## Finding the biaxial strain in the (100) plane that gives Si3GeO8 (C2/m) a target volume per atom

The aim is to find the biaxial strain in the (100) plane that brings the volume per atom of Si3GeO8 (C2/m) to 8.469 Å³, within 0.020 Å³. Each run is a rigid-ion Morse calculation in LAMMPS 22 Jul 2025. For reference, the available settings are -1.5, -0.75, 0, +0.75 and +1.5 %, and no others.

At 0 %, the first calculation yields 8.610 Å³. The value so far is too high. Since stretching a crystal usually gives it more volume, the next run moves to -1.5 %, which gives 8.462 Å³. The result meets the target within the tolerance, which ends the search after two runs. The exact target of 8.469 Å³ would lie at about -1.429 %, by interpolation between the runs.